Calculations (GLLB-SC, GPAW) are used to find at which biaxial strain in its plane the band gap of WMoSe4 (single layer) equals 1.73 eV, to within 0.02 eV. Geometries: relaxed earlier with r2SCAN. Calculations can be carried out at 0, +1, +2 and +3 % and at no other settings.

A first run at 0 % gives 1.98 eV. +2 % was chosen next, because the first run, made at one end of the range, had given a value that was too high and left settings on only one side. It gave 1.73 eV. This meets the target of 1.73 eV within the tolerance. No further runs were made.